Searching crystals that contain titanium for a target mean nearest-neighbour distance

Here we go through 14 crystals that contain titanium, calculating the mean nearest-neighbour distance of one at a time with PBEsol+U in SIESTA, until one reaches 1.9916 Å within 0.0090 Å.

Below, each candidate is shown with its mean atomic mass, which is known beforehand.

| candidate | structure | mean atomic mass (u) |
|---|---|---|
| PbTiO3 | Amm2 | 60.6 |
| BaCaZrTiO6 | F-43m | 41.2 |
| Ti2N2O | Cmc2_1 | 27.9 |
| Sr2HfTiO6 | I4/m | 49.8 |
| Zr2HfTiO8 | C222 | 44.7 |
| TiO2 | rutile | 26.6 |
| CaTi2SnO6 | P4/mmm | 35.1 |
| KLaTi2O6 | I-42m | 37.0 |
| TiGeO4 | Cmmm | 30.7 |
| ZrTiO4 | I-4m2 | 33.8 |
| HfTi2Pb3O9 | Cmmm | 69.3 |
| CaTiAl2O6 | I-42m | 23.8 |
| BaSrZrTiO6 | F-43m | 46.0 |
| ZrTiO4 | Pmma | 33.8 |

Among crystals that contain titanium, a higher mean atomic mass has in earlier results mostly gone with a larger mean nearest-neighbour distance, and we use this to pick the next candidate. Our first choice is Ti2N2O, with a result of 1.8645 Å. This is too low, so we go to a crystal with a higher mean atomic mass: BaSrZrTiO6, whose mean atomic mass is 46.0 u. It gives 2.1649 Å. Linear estimation from the last two results points to a mean atomic mass of about 35.6 u. Next is CaTi2SnO6, closest at 35.1 u, giving 2.0999 Å. This is too high, so we go to a crystal with a lower mean atomic mass: TiGeO4, whose mean atomic mass is 30.7 u. It gives 1.9321 Å. That falls short. A crystal with a higher mean atomic mass is next, namely ZrTiO4 (I-4m2) at 33.8 u, giving 1.9909 Å. So this is the crystal that matches the target of 1.9916 Å, and the search ends.